Our goal is to find, among 9 films with (010) faces, a crystal with a minimum direct gap of 3.72 eV, to within 0.10 eV. The minimum direct gap is calculated with PBE+D3 in CP2K, one candidate at a time.

Here is the mean nearest-neighbour distance for each candidate, known from earlier calculations:

```
candidate      crystal structure    film  mean nearest-neighbour distance (Å)
ZnHg2Te3(010)               Imm2  13.8 Å                                 2.71
In3Sb2As(010)               Imm2  13.8 Å                                 2.74
Li2AgBr3(010)               C2/m   6.0 Å                                 2.65
CaMgF4(010)                 Cmmm   3.6 Å                                 2.11
GeSnO4(010)                 Cmmm  13.3 Å                                 1.96
SiGeO4(010)                   Pc   5.1 Å                                 1.66
SrCO3(010)                  Pnma  10.3 Å                                 1.54
GaIn2Sb3(010)               Imm2  13.5 Å                                 2.76
Hg3SeS2(010)                  Cm  12.6 Å                                 2.54
```

Among films with (010) faces, earlier results show that a larger mean nearest-neighbour distance mostly comes with a smaller minimum direct gap. This guides which candidate we try next.

We begin with GeSnO4(010). The calculation gives 0.67 eV. With the value below the target, SrCO3(010) is tried next for its smaller mean nearest-neighbour distance of 1.54 Å. The result is 3.62 eV. This is the one, so we stop the search here.